Setting the pressure for a given Debye temperature of KTaO3 (cubic perovskite)

Sought is the pressure at which KTaO3 (cubic perovskite) has a Debye temperature of 618 K (within 1 K). Calculations with PBEsol in VASP are used for this. Runs can be performed at the following settings only: 0, 2, 4 and 6 GPa.

At 0 GPa, a value of 607 K is found in the first run. Too low a value was returned by the first run, made at an extreme setting. This left settings on a single side, of which 4 GPa was taken next. It gave 618 K. This result is accepted, as it falls within the tolerance of the target. The search required two runs.